Matching a desired band gap within crystals of space group Cm that contain sulfur

Which of 11 crystals of space group Cm that contain sulfur has a band gap of 0.98 eV, within 0.04 eV? To answer this, the band gap is calculated candidate by candidate at the PBEsol level using GPAW.

The table below gives the formation energy of each candidate, taken from previous calculations.

```
candidate,formation energy (eV/atom)
MgTiS3,-1.29
Hg4Te2SeS,-0.17
IrTeS,-0.32
HfSn3Se2S6,-0.66
Al2GaInS6,-0.84
Li2HgSnSe3S,-0.69
AlGaSeS2,-0.77
Cd5HgTe5S,-0.36
Sn5Pb5Te4S6,-0.40
Na4SeS5,-0.70
Sc2Sb2Te3S3,-0.80
```

Earlier results for crystals of space group Cm that contain sulfur indicate that those with a higher formation energy mostly have a smaller band gap, and this trend guides the choice of candidates.

1. For the first candidate, Sn5Pb5Te4S6, the calculated band gap is 0.00 eV.
2. The result is below the target, so Al2GaInS6, with a lower formation energy of -0.84 eV/atom, is calculated next and gives 1.47 eV.
3. A linear estimate from the last two results suggests that the target corresponds to a formation energy near -0.69 eV/atom. The nearest remaining candidate is Li2HgSnSe3S, with -0.69 eV/atom, which yields 0.91 eV.
4. A straight line through the last two results places the target at a formation energy of about -0.71 eV/atom. Of the remaining candidates, Na4SeS5 (-0.70 eV/atom) comes closest and gives 0.96 eV.

Agreement with 0.98 eV is achieved within the tolerance, identifying this crystal as the one sought.